Question: at which isotropic strain does the minimum direct gap of KTaO3 (cubic perovskite) come to 2.65 eV, within 0.01 eV? I answer it with PBEsol calculations in the unnamed plane-wave code. I can only run the calculation at 0, +0.6, +1.2, +1.8, +2.4 and +3 %.

I start at +3 %. It gives 2.58 eV. I started at one end of the available settings and the value was too low. Every remaining setting lies on one side. With +1.2 % the value is 2.69 eV. From a straight line through the last two runs: about +1.85 %. Next run at +1.8 %, the closest I can use. Result: 2.65 eV. This is close enough to 2.65 eV. The search ends after three runs.